### Searching crystals of space group P4/mmm for a target density of states near the Fermi level

Here the question is which of 11 crystals of space group P4/mmm gives a density of states near the Fermi level of 0.517 states/eV per atom. A deviation of 0.020 states/eV per atom is allowed. The density of states near the Fermi level is calculated candidate by candidate, using optB88-vdW in CP2K.

No calculation is needed for the mean atomic mass. It is known for every candidate, as listed.

```
candidate,mean atomic mass (u)
ZnPtTeSe,117
NbRh,98
HfWCN,97
CdPtTeSe,129
PtW,189
PbP,119
Sr2NbSnO6,48
Hf2TaNbC4,85
ZrTaPb2O6,78
HgPtTeSe,151
NbIr,143
```

Earlier results for crystals of space group P4/mmm show a trend. Those with a higher mean atomic mass mostly have a higher density of states near the Fermi level. This guides the choice.

The search begins with Sr2NbSnO6. The density of states near the Fermi level is 0.265 states/eV per atom.

The value is too low. The next crystal, HfWCN, has a higher mean atomic mass: 97 u. It gives 0.521 states/eV per atom.

The search ends here. This crystal is the one sought.